**A survey of crystals of space group Pbam for a chosen volume per atom**

Which of 11 crystals of space group Pbam has a volume per atom of 18.0 Å³, within 0.7 Å³? The volume per atom is determined for one candidate at a time with VASP 6.6.1 using PBE. Each candidate's mean atomic mass, known from the outset, is collected in the table that follows.

| candidate | mean atomic mass (u) |
|---|---|
| LaCoP4 | 53.6 |
| TbVB4 | 42.2 |
| PrCoB4 | 40.5 |
| Se | 79.0 |
| PrCoP4 | 54.0 |
| Pd5Pb3 | 144.2 |
| Pr5Mg4Mn2 | 82.9 |
| Ca5Mn2Bi6 | 120.3 |
| Ca5Fe2Sb6 | 80.2 |
| TbCrC4 | 43.2 |
| Lu5In4Fe2 | 131.4 |

Earlier results for crystals of space group Pbam show that those with a higher mean atomic mass mostly have a larger volume per atom, and this trend guided the choice of candidates.

The first candidate is Pr5Mg4Mn2, whose volume per atom comes out as 27.6 Å³.

The value lies above the target, which points to a candidate whose mean atomic mass is lower. For PrCoB4, with 40.5 u, the result is 10.3 Å³.

Drawing a straight line through the two most recent results places the target at a mean atomic mass of roughly 59.4 u, which leads to PrCoP4 (54.0 u) and a result of 19.0 Å³.

A straight line through the last two results puts the target at a mean atomic mass of about 52.4 u. Of the remaining candidates, LaCoP4 comes nearest with 53.6 u, and it gives 18.0 Å³.

This crystal is therefore the one that was sought, and the search ended there.